# Searching among crystals that contain lead for a given formation energy

This search runs through 12 crystals that contain lead to find a formation energy of −0.4208 eV/atom, allowing 0.0800 eV/atom. Calculations with PET-OMat-S in UPET are done for one crystal at a time. Earlier calculations provide the following volume per atom for the candidates.

```json
[
  {"candidate": "Cs8BaPbBr12 (R-3)", "volume per atom (Å³)": 46.9},
  {"candidate": "Na2SnPb (P6_3/mmc)", "volume per atom (Å³)": 31.1},
  {"candidate": "TiPbAsN (P3m1)", "volume per atom (Å³)": 20.0},
  {"candidate": "ZnCdCu4Pb2Te8 (Amm2)", "volume per atom (Å³)": 31.0},
  {"candidate": "VNi2Pb (Heusler)", "volume per atom (Å³)": 14.5},
  {"candidate": "Na2In3Pb3 (Pmmm)", "volume per atom (Å³)": 28.3},
  {"candidate": "Si5GePb2 (Cm)", "volume per atom (Å³)": 25.3},
  {"candidate": "Si4PbC5 (Cm)", "volume per atom (Å³)": 11.8},
  {"candidate": "Cs2CdPbCl6 (P4/mmm)", "volume per atom (Å³)": 33.9},
  {"candidate": "Hg2Pb2Se3S (Pm)", "volume per atom (Å³)": 30.2},
  {"candidate": "ZnPbTeSe (P3m1)", "volume per atom (Å³)": 34.9},
  {"candidate": "Sn2Pb3Se5 (C2/m)", "volume per atom (Å³)": 29.1}
]
```

Among crystals that contain lead, a larger volume per atom has mostly gone with a lower formation energy in earlier results. The choice of candidates follows this.

Starting with Cs2CdPbCl6, the result is −1.6722 eV/atom.

A value below the target calls for a smaller volume per atom. The choice is VNi2Pb, whose volume per atom is 14.5 Å³, and its result is 0.2211 eV/atom.

A linear estimate places the target at a volume per atom of about 21.1 Å³. Among those not yet calculated, TiPbAsN comes closest with 20.0 Å³. It yields −0.4309 eV/atom.

This crystal fulfils the condition. The search ends after three runs.